## Controlling the volume per atom of TaNb2C3 (P-6m2) by biaxial strain in the (0001) plane

For TaNb2C3 (P-6m2), we seek the biaxial strain in the (0001) plane at which the volume per atom comes to 12.649 Å³ within 0.040 Å³, using PBEsol calculations in ABINIT. Calculations are available only at -1.2, 0, +1.2 and +2.4 %, so the answer must be chosen from these settings.

The search begins at 0 % with a value of 12.912 Å³. It is known that stretching a crystal usually gives it more volume. The present value is too high, so the search moves to −1.2 % and obtains 12.650 Å³. With this result inside the tolerance, the search stops.